The task is to find which of 11 films that contain potassium has an electron affinity of 2.230 eV, within 0.070 eV. The electron affinity is calculated one candidate at a time with PBEsol in GPAW 26.7.0. The table below lists the band gap for each candidate, as known from earlier calculations.

```
candidate          crystal structure                    film  band gap (eV)
KScO2(11-20)                    R-3m                   8.0 Å            2.6
KNaLi2Te2(110)                  Pmma                   4.6 Å            2.1
KY2AgO4(010)                    C2/m                   8.6 Å            2.5
KHS(110)                      Pmc2_1                   4.1 Å            3.0
KSnAs(10-10)                  P6_3mc                   3.6 Å            0.6
CsKZn2P2(11-20)                    –  8 Å, Cs at the surface            1.2
K4ZnP2(11-20)                   R-3m                  11.2 Å            0.6
K4TeSe(11-20)                   R-3m                   5.6 Å            1.9
KSr2AsI2(11-20)                P-6m2                   6.7 Å            0.2
CsK3Tl2Br6(11-20)                  –  7 Å, Tl at the surface            3.3
KMgAs(11-20)                  P6_3mc                   6.7 Å            0.8
```

Earlier results for films that contain potassium show that those with a larger band gap mostly have a smaller electron affinity. That gives a sensible way to choose which candidate to try. I started with KScO2(11-20), which gives 1.143 eV. That is too low, so the next candidate should have a smaller band gap: KMgAs(11-20), with a band gap of 0.8 eV. It gives 3.042 eV. A linear estimate from the last two runs gives a band gap of roughly 1.6 eV. The nearest crystal still available is K4TeSe(11-20) (1.9 eV), with a result of 1.698 eV. A straight line through the last two results puts the target at a band gap of about 1.5 eV. Of the crystals left, CsKZn2P2(11-20) comes nearest (1.2 eV), and it gives 1.789 eV. So the search ends here with no hit. It is worth seeing how that conclusion is reached. The results and the guiding rule together say the wanted crystal should have a band gap between 0.8 eV and 1.2 eV, and when I checked the candidates we had not run yet, none of them fell between those values. The closest result was CsKZn2P2(11-20)'s, at 1.789 eV.